Calculations with PET-OMAD-S in UPET 0.3.1 determine at which biaxial strain in the (11-20) plane the strain normal to the plane of Nb5VN6 (P-6m2) reaches 1.61 % within 0.10 %. Computations were restricted to -2, -1, +1 and +2 %.

The first run, at −1 %, gives 0.79 %. The value so far is too low. Since a crystal that is stretched in a plane usually gets thinner across it, the next setting is −2 %, which gives 1.64 %.

This lies within tolerance, so the search stops after two runs. Interpolation between the runs places exactly 1.61 % at about −1.96 %.